## Adjustment of share of Cr replaced by W to reach a specified longitudinal speed of sound for Cr (bcc)

This search addresses the share of Cr replaced by W at which Cr (bcc) attains a longitudinal speed of sound of 5.22 km/s (tolerance 0.06 km/s), using Quantum ESPRESSO at the PBEsol level. Only the settings 0, 25, 50, 75 and 100 % were accessible to the calculations.

The first run, at 25 %, gives 6.36 km/s.

This exceeds the target, and with only one run available the direction of change is unknown. A run at 0 % gives 7.71 km/s.

A straight line through the last two runs reaches the target at about 46 %. The nearest available setting, 50 %, gives 5.79 km/s.

The target is estimated at roughly 65 % by a straight line through the last two points. The calculation is performed at the nearest available setting, 75 %, giving 5.42 km/s.

Linear estimation based on the last two runs gives a setting of about 89 %. The run at 100 %, the closest available, results in 5.26 km/s.

The result falls within the tolerance, and the search was terminated at this point.